At which share of In replaced by Al does GaIn3P4 (P-43m) have a density of 3.475 g/cm³, within 0.090 g/cm³? To be answered by PBEsol calculations in VASP. Runs are available only at 0, 33.3, 66.7 and 100 %.

The first calculation, at 33.3 %, gives 4.118 g/cm³. Above target, direction unknown from one point. Second run at 100 % gives 2.796 g/cm³.

From a linear fit to the last two runs, target near 66 %. Closest setting 66.7 % gives 3.499 g/cm³. The result is close enough to 3.475 g/cm³. Search ends.